# Identification of a crystal of prescribed density of states near the Fermi level among crystals of space group R3m

Which of 10 crystals of space group R3m has a density of states near the Fermi level of 0.44 states/eV per atom, within 0.03 states/eV per atom? The density of states near the Fermi level is calculated with PW91 in SIESTA, one candidate at a time. The geometries used here had been relaxed with PBE. The mean atomic mass of each candidate is already known and is listed below.

\begin{tabular}{lr}
\hline
candidate & mean atomic mass (u) \\
\hline
NiAg2Ru & 93.88 \\
Hf4TiCN4 & 82.99 \\
VWCO & 65.70 \\
Si2GeC & 35.20 \\
TiVMoC2 & 43.76 \\
VWCN & 65.20 \\
Co3Ni2Pd2 & 72.43 \\
VWPC & 69.44 \\
NiCu2Ru & 71.71 \\
MnFeAs2O6 & 35.66 \\
\hline
\end{tabular}

For crystals of space group R3m, a higher density of states near the Fermi level has mostly been found together with a higher mean atomic mass in earlier results, and candidates are chosen on this basis.

A first calculation is made for Co3Ni2Pd2, giving 1.32 states/eV per atom.

As the value lies above the target, Si2GeC is selected, having a lower mean atomic mass of 35.20 u. It gives 0.09 states/eV per atom.

A straight line through the last two results puts the target at a mean atomic mass of about 45.79 u. Of the candidates left, TiVMoC2 comes nearest, at 43.76 u. It gives 0.42 states/eV per atom.

This is the crystal that was sought, and the search ends after three runs.